### Screening crystals of three elements for a target density

Which of 9 crystals of three elements has a density of 3.7 g/cm³, within 0.3 g/cm³? I calculate the density candidate by candidate with LDA in SIESTA.

Known beforehand is the mean atomic mass of each candidate, as listed here:

```
candidate          mean atomic mass (u)
CuAg5Sn6 (P-3m1)                  109.6
AlGaS3 (Cm)                        38.6
CdZnS2 (P3m1)                      60.5
Au4NCl (I-4m2)                    139.6
Ga3InAs4 (Amm2)                    78.0
TaAlRu2 (Heusler)                 102.5
Ca2SbI (P3m1)                      82.2
HgCdSe2 (R3m)                     117.7
HfIN (R-3m)                       106.5
```

Guide for the search: among crystals of three elements, earlier results show that a higher mean atomic mass mostly comes with a higher density.

The first candidate is Au4NCl, which gives 13.2 g/cm³. The last value is too high. I continue with CdZnS2, whose mean atomic mass of 60.5 u is lower, and get 4.7 g/cm³. With the result above the target, I go to a lower mean atomic mass and calculate AlGaS3 (38.6 u). It gives 3.5 g/cm³. The result is close enough to 3.7 g/cm³, so this crystal is my answer.